Which biaxial strain in the (010) plane gives HfTi3N2 (Amm2) a volume per atom of 12.95 Å³, within 0.02 Å³, is the question here, and calculations with PBEsol in VASP settle it. Runs are available at -0.5, 0, +0.5 and +1 % and at no other settings.

Starting at +1 %, we find 12.99 Å³. The value so far is too high. Since stretching a crystal usually gives it more volume, the search moves to 0 %, which gives 12.80 Å³. Between 0 % and +1 % the result crosses the target, so we run +0.5 % next. It yields 12.89 Å³. The search ends without a match. Settings +0.5 % and +1 % bracket the target of 12.95 Å³, yet both miss it by more than the tolerance. The nearer result belongs to +1 %, at 12.99 Å³, and a straight line through the two results crosses the target at about +0.80 %.